Among 11 crystals that contain zinc, one is sought whose Young's modulus equals 170.1 GPa to within 6.0 GPa. Calculations with MACE-MPA-0 in MACE are made for a single candidate at a time. The candidates and their formation energy, as obtained in earlier calculations, are tabulated below.

\begin{tabular}{lr}
\hline
candidate & formation energy (eV/atom) \\
\hline
MgZn5Se6 (R3) & -0.81 \\
HfZn2GeO6 (R3) & -2.22 \\
Ca3ZnO (Pm-3m) & -1.28 \\
ZnAl4CdO8 (F-43m) & -2.67 \\
MgTi4ZnS8 (F-43m) & -1.27 \\
HfZnCu2Se4 (I-42m) & -0.61 \\
Mg5ZnSe6 (P4/mmm) & -1.11 \\
MgZnSnO4 (Pmc2\_1) & -2.01 \\
BaZn2AsP (P3m1) & -0.64 \\
HfZnCu2Se4 (I-4) & -0.61 \\
ZnAg2SnO4 (C2/m) & -1.16 \\
\hline
\end{tabular}

For crystals that contain zinc, previous results indicate that the Young's modulus is mostly lower where the formation energy is higher, and the search makes use of this.

First to be calculated is HfZnCu2Se4 (I-42m), with a Young's modulus of 40.9 GPa. The value falls short of the target, so the next candidate should have a lower formation energy. HfZn2GeO6, at -2.22 eV/atom, gives 218.8 GPa. Linear estimate from the last two results: formation energy about -1.78 eV/atom. Closest remaining candidate: MgZnSnO4, at -2.01 eV/atom. Result: 127.0 GPa. The search ends without a match. Judging by the results so far and the rule used to guide the search, the sought crystal should have a formation energy between -2.22 eV/atom and -2.01 eV/atom, yet none of the untried candidates falls within that range. The closest result was that of MgZnSnO4, at 127.0 GPa.